## Looking for a target minimum direct gap among films with (110) faces that contain oxygen

Goal: among 10 films with (110) faces that contain oxygen, find one whose minimum direct gap is 2.296 eV, allowing 0.100 eV either way. We run r2SCAN in VASP for one candidate at a time. Here is the mean nearest-neighbour distance of each candidate, taken from earlier calculations.

<table>
<tr><th>candidate</th><th>crystal structure</th><th>film</th><th>mean nearest-neighbour distance (Å)</th></tr>
<tr><td>Ba2YTaO6(110)</td><td>Fm-3m</td><td>6.0 Å</td><td>2.11</td></tr>
<tr><td>ZrO2(110)</td><td>I4_1/amd</td><td>4.2 Å</td><td>1.97</td></tr>
<tr><td>SiO2(110)</td><td>rutile</td><td>11.9 Å</td><td>1.72</td></tr>
<tr><td>ThSiO4(110)</td><td>I4_1/amd</td><td>5.0 Å</td><td>1.75</td></tr>
<tr><td>MgO(110)</td><td>zinc blende</td><td>11.4 Å</td><td>1.93</td></tr>
<tr><td>Al4CO4(110)</td><td>Cmc2_1</td><td>9.6 Å</td><td>1.76</td></tr>
<tr><td>Zn3SO2(110)</td><td>Cmc2_1</td><td>15.3 Å</td><td>2.02</td></tr>
<tr><td>K2O(110)</td><td>antifluorite</td><td>6.7 Å</td><td>2.68</td></tr>
<tr><td>PaYO4(110)</td><td>I4_1/amd</td><td>7.5 Å</td><td>2.19</td></tr>
<tr><td>LaSO(110)</td><td>Cmce</td><td>10.7 Å</td><td>2.22</td></tr>
</table>

For films with (110) faces that contain oxygen, earlier results suggest that the mean nearest-neighbour distance and the minimum direct gap tend to move in opposite directions: a larger mean nearest-neighbour distance mostly means a smaller minimum direct gap. That guides which candidate to try.

1. The first candidate is ThSiO4(110), and its minimum direct gap comes out as 4.380 eV.
2. To bring the value down, we choose a crystal with a larger mean nearest-neighbour distance, namely PaYO4(110) (2.19 Å). The result is 3.417 eV.
3. The result is above the target, so we move to a larger mean nearest-neighbour distance and try LaSO(110), at 2.22 Å. It gives 2.314 eV.

The result falls inside the tolerance, so this crystal is the one we were after.